The task: find the biaxial strain in the (10-10) plane that gives Ti4C3 (R-3m) a density of 4.416 g/cm³, within 0.008 g/cm³. We use PBEsol in VASP. The available runs use -3, -1.5, 0, +1.5 and +3 %, and nothing lies in between.

We start at 0 % and obtain 4.367 g/cm³.
The current result is too low. Since stretching a crystal usually lowers its density, the next run moves to −3 %, which gives 4.472 g/cm³.
The last two runs, joined by a straight line, point to about −1.4 %. At −1.5 %, the nearest available setting, we find 4.416 g/cm³.
The result falls within the tolerance, which completes the search.